**Steering SiSn (wurtzite) towards a target maximum zone-centre phonon frequency without LO shift through the biaxial strain in the (0001) plane**

At what biaxial strain in the (0001) plane does the maximum zone-centre phonon frequency without LO shift of SiSn (wurtzite) reach 341 cm⁻¹, to within 1 cm⁻¹? Calculations with r2SCAN in VASP 6.6.1 answer the question. The choice is limited, as the calculations can be carried out only at 0, +1, +2 and +3 %.

A first calculation at 0 % comes out at 349 cm⁻¹. The search began at an extreme setting, and the result came out too high. That leaves settings on one side only. Trying +2 % next gives 341 cm⁻¹. This falls within the tolerance of the target, and the search ends after two runs.